Finding the thickness of a film with (0001) faces that gives ZnSnO3 (R-3) a chosen electron affinity

Our goal: tune the thickness of a film with (0001) faces until the electron affinity of ZnSnO3 (R-3) comes to 5.522 eV, to within 0.050 eV. Each run is a PBE+D3(BJ) calculation done in CP2K 2026.2. These calculations use structures that were relaxed with a different method, PBE. The settings we can run are 4.8, 9.5, 14.3 and 19.1 Å, and those are the only ones available to us.

A first run at 9.5 Å gives 5.142 eV. The value is below the target, and one point doesn't show us the direction. A second run at 19.1 Å gives 5.516 eV. This result is close enough to the target of 5.522 eV, which ends the search.